Dependence of the minimum direct gap of HgF (I4/mmm) on the pressure and search for a target value

For HgF (I4/mmm), the pressure is sought at which a minimum direct gap of 3.968 eV is obtained, with a tolerance of 0.007 eV. All runs were carried out with RS-DDH in VASP 6.6.1. The crystal structures were relaxed beforehand with HSE06+D3. The set of settings for which runs are possible is limited to 0, 0.5, 1 and 1.5 GPa.

The search is started at 0 GPa, which yields 4.085 eV. A value that was too high was obtained at the extreme setting used first, so that only one side of the range was left to be searched. The calculation with 1 GPa gave 3.967 eV. This is within the tolerance of the target, 3.968 eV, and the search was ended after two runs. The setting that would give exactly 3.968 eV is estimated by interpolation to be about 0.992 GPa.